For Si5Ge (I-4m2), the pressure was sought at which the volume per atom equalled 19.94 Å³ to within 0.04 Å³. The runs used PET-OMAD-S in UPET 0.3.1. The set of settings at which runs could be made was restricted to 0, 1, 2 and 4 GPa.

A first calculation was made at 0 GPa. The result was 20.41 Å³.

At this point the result was too high. It is known that pressure lowers the volume per atom. The search therefore moved to 2 GPa, which gave 19.96 Å³.

The result lay close enough to the target of 19.94 Å³, so the search stopped here.